The aim is to find, among 11 crystals of space group I-4m2, one with a bulk modulus of 130.91 GPa, to within 9.00 GPa. Candidates are calculated one after another with PBEsol, using the unnamed code. For each candidate, the formation energy is already available from earlier work. The table lists them.

| candidate | formation energy (eV/atom) |
|---|---|
| TiTaNb2C4 | -0.754 |
| LaTaSi2O8 | -2.914 |
| HfPdRuSi2 | -0.755 |
| TiNbAl2 | -0.333 |
| Hg5Se2S3 | -0.200 |
| AlCuAu2 | -0.283 |
| Ga5In3Sb8 | -0.075 |
| TiSiO4 | -2.890 |
| AlGa2In2N5 | -0.473 |
| Nb4CN2 | -0.975 |
| Ti2Mo2CN | -0.679 |

Earlier results for crystals of space group I-4m2 show that those with a higher formation energy mostly have a lower bulk modulus. This guides the choice of the next candidate.

Candidate 1 is Hg5Se2S3. The calculation gives 56.57 GPa.

Since the value lies below the target, we take Nb4CN2, whose formation energy is lower at -0.975 eV/atom. Its result is 290.29 GPa.

From the last two results, a straight line meets the target at a formation energy of roughly -0.447 eV/atom. Among those left, AlGa2In2N5 is nearest with -0.473 eV/atom, and its result is 167.02 GPa.

Through the last two results a straight line suggests a formation energy near -0.326 eV/atom. TiNbAl2, at -0.333 eV/atom, is the nearest of the remaining candidates and gives 135.72 GPa.

The result is within the tolerance. This is the crystal we were searching for.